## Adjustment of share of O replaced by N to reach a set lattice parameter c for MgO (wurtzite)

The aim was to find the share of O replaced by N at which the lattice parameter c of MgO (wurtzite) reached 4.95 Å, within 0.01 Å. This was determined by calculations with r2SCAN in the unnamed code. The available settings were limited to 0, 2.78, 4.17 and 6.25 %, and no runs were made at other values.

The run at 4.17 % came first and gave 4.99 Å.

The value lay above the target. Since a single run gave no direction, a second was made at 0 %, giving 5.03 Å.

That step had been in the wrong direction, and the search turned to 6.25 %, where the result was 4.95 Å.

The result lay within the tolerance around the target of 4.95 Å, so no further run was made.